The question is at which biaxial strain in the (001) plane the mean nearest-neighbour distance of BaSrTi2O6 (P4/mmm) equals 2.0994 Å, to within 0.0020 Å. It is answered by PBEsol calculations carried out in the unnamed code. Runs are available only at the following settings: -2, -1, 0, +1 and +2 %.

The initial calculation at 0 % yields 2.1168 Å.
The current result is too high. It is known that stretching a crystal usually moves its atoms apart. Accordingly, -1 % is chosen next. Result: 2.1105 Å.
A straight line through the two most recent results crosses the target at approximately -2.8 %. Calculated at -2 %: 2.0991 Å.
This value lies within the tolerance around the target of 2.0994 Å, so the search stops here.